We search among 11 crystals that contain calcium for one with a longitudinal speed of sound of 6.91 km/s within 0.10 km/s, computing one candidate after the other with LDA in Quantum ESPRESSO 7.5.

Earlier calculations supply the mean nearest-neighbour distance for all candidates. We list them in the table below.

```
candidate,mean nearest-neighbour distance (Å)
Ca2PCl (R-3m),2.808
CaF2 (fluorite),2.306
RbCaCl3 (cubic perovskite),2.823
Ca2PI (R-3m),2.910
CaO (rock salt),2.355
SrCaS2 (P4/mmm),2.873
Ca2SeS (P4/mmm),2.841
Ca4SeO3 (Pm-3m),2.541
Ca4Se3O (Pm-3m),2.801
CaGeO3 (cubic perovskite),2.005
CaSe (rock salt),2.895
```

For crystals that contain calcium, earlier results link a larger mean nearest-neighbour distance mostly to a lower longitudinal speed of sound. We pick candidates with this in mind.

The search begins with CaGeO3 and obtains 8.59 km/s.

Too high, so we turn to a larger mean nearest-neighbour distance and pick CaO (2.355 Å). The result is 8.29 km/s.

We need a larger mean nearest-neighbour distance and take Ca4SeO3, with 2.541 Å. It returns 6.93 km/s.

With this the target 6.91 km/s is reached, and this crystal is our answer. The search uses three runs.